To find a crystal among 11 crystals that contain lanthanum with a band gap of 5.87 eV (within 0.20 eV), I calculated candidates one at a time using HSEsol in VASP 6.6.1. The crystal structures had been relaxed with PBEsol before these calculations.

Below is the mean atomic mass of each candidate, which is known in advance.

| candidate | structure | mean atomic mass (u) |
|---|---|---|
| LaYSc2O6 | R3 | 41.4 |
| CsLaTe2 | R-3m | 131.8 |
| La2Be3P4 | P-6m2 | 47.6 |
| LaNbO4 | P-4m2 | 49.3 |
| LaY3Sc4O12 | Pm | 38.9 |
| LaInN2 | P4/mmm | 70.4 |
| LaAlO3 | R3 | 42.8 |
| La2YScBe4O10 | P1 | 33.8 |
| LaAlSi | I4_1md | 64.7 |
| NaLaTi2O6 | Amm2 | 35.4 |
| La2O3 | P-3m1 | 65.2 |

Going by earlier results for crystals that contain lanthanum, those with a higher mean atomic mass mostly have a smaller band gap. This guides which one to try. For LaY3Sc4O12, the first candidate, the calculation gives 6.13 eV. Too high. Moving to a higher mean atomic mass, the next candidate is LaAlO3 at 42.8 u, giving 5.47 eV. Too low. Moving to a lower mean atomic mass, the next candidate is LaYSc2O6 at 41.4 u, giving 5.77 eV. Close enough: this is the crystal that was wanted.